At which pressure does Au2S (Pn-3m) reach a lattice parameter a of 5.214 Å, within 0.004 Å? This is determined by calculations with PBEsol in VASP. The data set contains runs at 0, 1, 2 and 4 GPa and at no other settings.

A first calculation at 2 GPa gives 5.196 Å. Value so far: too low. Physically, pressure usually shortens the lattice parameters. The search therefore moves to 0 GPa, with the result 5.236 Å.

Fitting a straight line to the last two results puts the target near 1.1 GPa. The run at 1 GPa, the closest available setting, gives 5.216 Å. This is within the tolerance, and the search ends.